## A target gap between filled and empty levels among point defects in crystals that contain silicon

The question here is which of 8 point defects in crystals that contain silicon has a gap between filled and empty levels of 0.6 eV, within 0.1 eV. We calculate the gap between filled and empty levels for one candidate at a time, using BEEF-vdW in VASP. Earlier calculations provide the distance to the site's neighbours of every candidate, as summarized in the following table.

```
candidate,crystal structure,defect,mean distance to neighbours (Å)
SiO2,P3_221,"Pd-doped, cell of 54 atoms",1.939
Ba3SiO5,I4/mcm,"S-doped, cell of 36 atoms",2.117
ZnSiO3,R-3,"B-doped, cell of 40 atoms",2.077
Si3N4,P6_3/m,"Cr-doped, cell of 28 atoms",1.845
Mg8SiGe3,Pm-3m,"P-doped, cell of 24 atoms",2.793
WSi2,P6_222,5.56% S,2.658
Y2Si2O7,C2/m,"Hf-doped, cell of 33 atoms",2.190
SiGe5,C2/m,"Al-doped, cell of 24 atoms",2.478
```

In point defects in crystals that contain silicon, as earlier results show, the gap between filled and empty levels mostly decreases as the distance to the site's neighbours becomes larger. This served as our guide in the search.

First we calculate Al-doped SiGe5 and obtain 0.0 eV.

Too low, so we move to a smaller distance to the site's neighbours. The candidate Hf-doped Y2Si2O7 has 2.190 Å and gives 0.2 eV.

To bring the value up, we take B-doped ZnSiO3, which has a smaller distance to the site's neighbours (2.077 Å). This gives 0.0 eV.

Here the result for B-doped ZnSiO3 went against the trend in distance to the site's neighbours, moving away from the target. We take this into account and continue. To bring the value up, we take Pd-doped SiO2, which has a smaller distance to the site's neighbours (1.939 Å). This gives 0.6 eV.

This crystal therefore meets the requirement, which completes the search after four runs.